Which of 12 point defects in crystals that contain molybdenum has a change in volume per atom of -1.23 %, within 0.20 %? The change in volume per atom is calculated with rev-vdW-DF2 in VASP, one candidate at a time. Here are the distances to the site's neighbours of all candidates, taken from earlier calculations.

| candidate | crystal structure | defect | mean distance to neighbours (Å) |
|---|---|---|---|
| W3MoTe4Se4 | Pm | 25% Br | 2.620 |
| WMoO6 | Pm | Ta-doped, cell of 32 atoms | 1.950 |
| WMoSe3S | P3m1 | P-doped, cell of 24 atoms | 2.429 |
| NbMoTe4 | P-6m2 | 25% Sb, +2.4% biaxial strain in the (0001) plane | 2.765 |
| VMoS4 | P-6m2 | Fe-doped, cell of 24 atoms | 2.294 |
| MoSnSe4 | P-6m2 | P-doped, cell of 24 atoms | 2.465 |
| W3MoSe7S | P3m1 | 11.1% Bi | 2.784 |
| TiMoTe4 | P-6m2 | In-doped, cell of 24 atoms | 2.957 |
| ReMo3S8 | Pmm2 | 3.12% As | 2.555 |
| TaMoTe2Se2 | P3m1 | In-doped, cell of 24 atoms | 2.850 |
| WMoTe2S2 | P3m1 | 12.5% Sb | 2.737 |
| VMo3SeS7 | P3m1 | 16.7% Cr | 2.324 |

To choose among the candidates, we use what earlier results show for point defects in crystals that contain molybdenum: a larger distance to the site's neighbours mostly comes with a larger change in volume per atom.

Candidate 1 is In-doped TaMoTe2Se2. The calculation gives 3.07 %. Since the value lies above the target, we take Fe-doped VMoS4, whose distance to the site's neighbours is smaller at 2.294 Å. Its result is -1.36 %. Since this lies within the tolerance, the search ends with this crystal.